**Finding a crystal of chosen transverse speed of sound among crystals that contain niobium**

Target: a transverse speed of sound of 3.5 km/s, within 0.1 km/s, among 10 crystals that contain niobium. Each candidate is calculated in turn using HSE06 in the unnamed code. The volume per atom of each candidate, from earlier calculations, is listed below.

```
candidate          volume per atom (Å³)
Nb2CuSi2 (Immm)                   14.46
NbWMo2 (F-43m)                    16.01
ZrNbC2 (P-3m1)                    11.91
NbO2 (I4_1/amd)                   11.64
Ta2NbSiC4 (P3m1)                  13.03
Nb6CN2 (P-31m)                    13.41
NbRuMo2 (F-43m)                   15.40
NbAl5Pt2 (I4/mmm)                 15.31
Nb2PtSi2 (Immm)                   15.14
Nb2Ru (I4/mmm)                    16.31
```

In crystals that contain niobium, as earlier results show, a lower transverse speed of sound mostly accompanies a larger volume per atom. The search uses this as a guide.

A first calculation, for Nb2Ru, gives 2.7 km/s. The result falls short, so a smaller volume per atom is tried: Nb2CuSi2, at 14.46 Å³, gives 4.0 km/s. Drawing a straight line through the last two points gives a volume per atom of roughly 15.17 Å³. Nearest among the rest is Nb2PtSi2 (15.14 Å³), yielding 3.5 km/s. The result is close enough to the target, and the search among crystals stops here.